Which of 12 mercury-doped crystals has a change in volume per atom of 2.84 %, to within 0.10 %? The change in volume per atom is calculated for one candidate at a time, with PET-OMat-S+D3(BJ) in UPET.

The table below lists the distance to the site's neighbours of every candidate, taken from earlier calculations.

| candidate | crystal structure | defect | mean distance to neighbours (Å) |
|---|---|---|---|
| LaAuO2 | P6_3/mmc | Hg-doped, cell of 32 atoms | 2.473 |
| ZnCN2 | I-42d | Hg-doped, cell of 48 atoms | 2.286 |
| Ag3Br2Cl | P-3m1 | Hg-doped, cell of 24 atoms | 2.970 |
| InAlN2 | P3m1 | Hg-doped, cell of 36 atoms | 2.326 |
| Ga2TeSe | P-6m2 | Hg-doped, cell of 32 atoms | 2.756 |
| ZnCdSi2P4 | I-4 | Hg-doped, cell of 40 atoms | 2.535 |
| GaInSeS | P-6m2 | Hg-doped, cell of 32 atoms | 2.692 |
| Al2SeS | P-6m2 | Hg-doped, cell of 32 atoms | 2.605 |
| InAgO2 | R-3m | Hg-doped, cell of 28 atoms | 2.351 |
| InCuO2 | R-3m | Hg-doped, cell of 28 atoms | 2.374 |
| MgCd2S3 | P6_3mc | Hg-doped, cell of 36 atoms | 2.557 |
| GaIn3Se3S | P3m1 | Hg-doped, −1.6% biaxial strain in the (0001) plane, cell of 32 atoms | 2.699 |

In earlier results for mercury-doped crystals, crystals with a larger distance to the site's neighbours have usually had a smaller change in volume per atom. The search makes use of this trend. We start with Hg-doped Al2SeS. Its change in volume per atom is calculated to be 0.70 %. This is too low, so the next candidate should have a smaller distance to the site's neighbours: Hg-doped InAlN2, with 2.326 Å. It gives 2.91 %. This is the crystal we were looking for, so the search stops here.